PBE calculations in GPAW locate the thickness of a film with (110) faces that gives TiCo (CsCl type) a maximum atomic spin moment of 0.46 μB, within 0.04 μB. We can run calculations only at 4.2, 6.3, 8.4 and 10.5 Å.

The first run, at 4.2 Å, gives 0.00 μB. The first run takes the outermost setting and undershoots the target. With settings available on one side only, 8.4 Å comes next and produces 0.66 μB. With the target bracketed by 4.2 Å and 8.4 Å, the next setting is 6.3 Å. It returns 0.44 μB. This lies within the tolerance around the target of 0.46 μB, so the search stops after three runs.

All runs described so far appear in the table below in the order they were made.

```
thickness (Å)  max. spin moment of an atom (μB)
4.2                                        0.00
8.4                                        0.66
6.3                                        0.44
```